# Using share of Sr replaced by Ba to adjust the Debye temperature of SrHg (CsCl type)

Our task is to find the share of Sr replaced by Ba that brings the Debye temperature of SrHg (CsCl type) to 157 K, within 1 K. Each trial is a calculation with PBEsol, run in Quantum ESPRESSO 7.5. The choice is restricted. Runs are possible at 0, 33.3, 66.7 and 100 %, and not at values in between.

Our first run is at 100 %. It yields 142 K. The opening run, at one extreme of the settings, fell short of the target. Because of this, only settings on one side are left. We try 33.3 % next and obtain 150 K.

The direction was right and the step too short. A run further on, at 0 %, gives 157 K. This is within the tolerance of the target, so the search ends after three runs.